# Search over pressure for a chosen lattice parameter c of TaSO (Cmmm)

The aim is to find the pressure that brings the lattice parameter c of TaSO (Cmmm) to 3.179 Å, with a tolerance of 0.002 Å. Runs were done with PBE in CP2K. The available settings are limited to 0, 2, 4, 6 and 8 GPa.

Starting at 0 GPa, the result is 3.205 Å.

The value so far is too high. Since pressure usually shortens the lattice parameters, the next run uses 2 GPa, which gives 3.196 Å.

A linear estimate from the last two runs puts the target at about 5.8 GPa. The closest setting available, 6 GPa, was used and gives 3.178 Å.

With this, the tolerance is satisfied and the search was stopped.